For CaH2 (fluorite), the pressure was sought at which the density equals 1.92 g/cm³, within 0.01 g/cm³. The answer was obtained from PET-OMat-S+D3(BJ) calculations in UPET. Runs can only be carried out at the following settings: 0, 1.5, 3 and 4.5 GPa.

The search was started at 0 GPa, where 1.82 g/cm³ was obtained. The run so far gave a value that is too low, and pressure raises the density. This points towards 1.5 GPa, which was run next and gave 1.87 g/cm³.

A straight line through the last two runs reaches the target at about 3.0 GPa. The nearest available setting, 3 GPa, was run next and gave 1.92 g/cm³. The target of 1.92 g/cm³ is met within the tolerance, so no further runs were needed.